Finding the strain along [1-100] under uniaxial stress that gives NbN (NiAs type) a chosen Fermi velocity

Which strain along [1-100] under uniaxial stress gives NbN (NiAs type) a Fermi velocity of 4.619 ×10⁵ m/s, within 0.004 ×10⁵ m/s? We find out by calculation with PBEsol in SIESTA. Only the settings -1.5, -0.75, 0, +0.75 and +1.5 % are open to us.

The starting point is +0.75 %. There the value is 4.669 ×10⁵ m/s. We are above the target. To learn the direction, a second run is needed. At 0 % it gives 4.641 ×10⁵ m/s. By a linear estimate, the target lies at about −0.59 %. The nearest setting available is −0.75 %, which yields 4.616 ×10⁵ m/s. This meets the target within the tolerance. The search took three runs.